Among 8 crystals of space group R-3c, the aim is to find one whose density of states near the Fermi level is 0.25 states/eV per atom, within 0.03 states/eV per atom. Each candidate is calculated in turn with r2SCAN using VASP. Before these calculations, the structures were relaxed with a different method, PBE. The mean atomic mass of each candidate is already known and is listed below:

| candidate | mean atomic mass (u) |
|---|---|
| ScTiO3 | 28 |
| ZnWO3 | 59 |
| Ag2Br3 | 91 |
| Mn2O3 | 32 |
| Ag2I3 | 119 |
| FeCO3 | 23 |
| MnBO3 | 23 |
| Fe2O3 | 32 |

Earlier results for crystals of space group R-3c show that those with a higher mean atomic mass mostly have a higher density of states near the Fermi level. This guides the choice of the next candidate.

1. Starting with Ag2Br3, the density of states near the Fermi level comes out at 1.10 states/eV per atom.
2. That is too high, so a crystal with a lower mean atomic mass comes next: MnBO3, whose mean atomic mass is 23 u. It gives 0.23 states/eV per atom.

Since the value is within the tolerance, this crystal is the answer, and no further crystals need to be checked.